Among 10 crystals that contain iron, the search is for a crystal with a density of states near the Fermi level of 0.750 states/eV per atom, allowing 0.030 states/eV per atom. Each candidate's density of states near the Fermi level is computed in turn with LAK in VASP. All structures entered the calculations already relaxed, the relaxation having been done with r2SCAN. Each candidate's mean atomic mass is known from the outset and appears in the table below.

| candidate | structure | mean atomic mass (u) |
|---|---|---|
| Fe3Pt | Cu3Au type | 90.7 |
| Fe2B | I4/mcm | 40.8 |
| Sr2FeBiO6 | P4/mmm | 53.6 |
| LaFe2Ge2 | I4/mmm | 79.2 |
| Zr6FeTeS | P-6 | 84.8 |
| Fe4AsC2Cl | P-6m2 | 44.7 |
| SrYFe2O5 | P4/mmm | 40.9 |
| Hf6FeTeS | P-6 | 142.9 |
| LaAl2FeO6 | P4/mmm | 34.5 |
| Y3Sc3FeSb2 | Amm2 | 77.9 |

In crystals that contain iron, as earlier calculations show, a higher mean atomic mass mostly coincides with a higher density of states near the Fermi level. The search takes this tendency as its guide. For Fe3Pt, the first crystal examined, the result is 0.882 states/eV per atom. Too high, then. Moving to a lower mean atomic mass leads to Y3Sc3FeSb2 (77.9 u), for which the calculation returns 0.868 states/eV per atom. The last result lies above the target, which points to a crystal with a lower mean atomic mass. Sr2FeBiO6, at 53.6 u, produces 0.082 states/eV per atom. The results gathered so far, read alongside the guiding rule, place the mean atomic mass of the sought crystal somewhere between 53.6 u and 77.9 u. No untested candidate sits within those bounds, and so the search ends here. The closest value came from Y3Sc3FeSb2, with 0.868 states/eV per atom.